Calculations at the r2SCAN level in VASP are used here to find, one by one, which of 11 crystals that contain phosphorus has a volume per atom of 21.9 Å³, within 0.2 Å³.

Below, each candidate is listed with its known mean atomic mass.

```
candidate	structure	mean atomic mass (u)
Ga4As3P	Cm	66.83
Nb2AsP	P-6m2	72.93
Al3Ga3AsP5	Cm	43.33
BPO4	P3_121	17.63
AlGa2In2P5	I-4m2	55.09
Ga5As4P	R3m	67.93
Al12Sb2AsP9	Cm	38.37
Ge4P7N	R3	43.45
AlIn3SbP3	Amm2	73.27
AlGa5P6	Cm	46.79
Ga2BP3	P3m1	40.53
```

The choice of candidates draws on earlier results for crystals that contain phosphorus, in which those with a higher mean atomic mass mostly show a larger volume per atom.

The search begins with Ge4P7N, which gives 16.6 Å³. Since the result is too low, Ga4As3P is chosen next for its higher mean atomic mass of 66.83 u, and it gives 22.1 Å³. With this result the crystal that was looked for has been found.